Using UPET at the PET-MAD-S 1.6 level, we search for the biaxial strain in the (0001) plane that brings the volume per atom of Ge2PbTe3 (P-3m1) to 29.57 Å³ within 0.02 Å³. We considered exclusively the values -0.5, 0, +0.5 and +1 %.

Initially, at −0.5 %, the value is 29.27 Å³. Physical reasoning sets the next step: stretching a crystal usually gives it more volume. As the value is too low, the search continues at +0.5 % and obtains 29.56 Å³. Since this matches the target of 29.57 Å³ within the tolerance, no further runs are needed.